The task is to find the biaxial strain in its plane that brings the band gap of BiSbTe2S (single layer) to 0.770 eV, within 0.020 eV. Each run uses PBE in FLEUR MaX-R8.1. The crystal structures come from an earlier relaxation with a different method, PBEsol. Only the settings 0, +1.5, +3 and +4.5 % are available for this search.

The initial setting is 0 %, and the result is 0.836 eV. The first result, from a setting at the end of the range, lies above the target. The remaining settings all lie on one side, and the search picks +1.5 % from them. This run returns 0.731 eV. The settings 0 % and +1.5 % are neighbours, and the target of 0.770 eV lies between their results, but neither result falls within the tolerance. The closest is +1.5 %, with 0.731 eV. A straight line between the two results reaches the target at about +0.9 %.